The volume per atom of ScInN2 (R-3m) as a function of pressure

We want to find the pressure at which ScInN2 (R-3m) has a volume per atom of 11.26 Å³, to within 0.03 Å³. The calculations use PBEsol in VASP. Only the settings 0, 4, 8 and 12 GPa can actually be computed here.

Our first calculation is at 0 GPa, and it gives 11.88 Å³. We are too high at the moment. Recall that pressure lowers the volume per atom. Following that, we try 4 GPa next, which gives 11.65 Å³. From a linear estimate, the target should lie near 10.8 GPa. The closest setting available is 12 GPa, giving 11.25 Å³. That meets the target, so we stop after three runs.

The following table gathers the runs discussed above and keeps the order in which they were run.

| pressure (GPa) | volume per atom (Å³) |
|---|---|
| 0 | 11.88 |
| 4 | 11.65 |
| 12 | 11.25 |